**The biaxial strain in its plane required for a chosen band gap in CrGeTe3 (single layer)**

In this exercise, the biaxial strain in its plane is varied until the band gap of CrGeTe3 (single layer) equals 0.55 eV within 0.02 eV. The values are calculated with PBE using GPAW. Only the settings 0, +1.2, +2.4 and +3.6 % may be used for runs. Intermediate values are not accessible.

The calculation at 0 %, our starting point, gives 0.37 eV. The first run was placed at one end of the range of settings, and its result came out too low. Only settings on one side are left to try, so the search moves to +2.4 %, which gives 0.63 eV. From a linear estimate based on the last two runs, the target should be reached at about +1.7 %. The run at +1.2 %, the nearest possible setting, gives 0.51 eV. The settings +1.2 % and +2.4 % are neighbours, and their results bracket the target of 0.55 eV. Neither result, however, lies within the tolerance. The closer of the two is +1.2 %, with 0.51 eV. A straight line between the two results reaches the target at about +1.6 %.